# Tuning the onset of strong absorption of CO2 (rutile) by pressure

The question here is which pressure gives CO2 (rutile) an onset of strong absorption of 9.731 eV, within 0.030 eV, and we settled it with HSE06+D3 calculations in VASP. The available runs are restricted to 0, 2, 4 and 8 GPa, and intermediate settings were not computed.

At 0 GPa, the starting point, the result is 10.035 eV.

With the first run at an extreme setting giving too high a value, there was only one way to go, and 2 GPa was run next, giving 9.851 eV.

A straight line through the last two runs reaches the target at about 3.3 GPa. The nearest available setting is 4 GPa, which gives 9.718 eV.

This lies within the tolerance around the target of 9.731 eV, so the search ends after three runs.